The question here is at which biaxial strain in the (010) plane the minimum direct gap of AlGa3As3P (Cm) reaches 1.025 eV, within 0.020 eV, and we answer it with r2SCAN calculations in VASP. We're limited here, because the only settings available for a run are 0, +0.8, +1.6 and +2.4 %.

Beginning at +0.8 %, the result is 1.301 eV. That's above the target. Since one run can't tell us the direction, we add a run at +2.4 %, which gives 1.035 eV. That result is within the tolerance, and the search ends.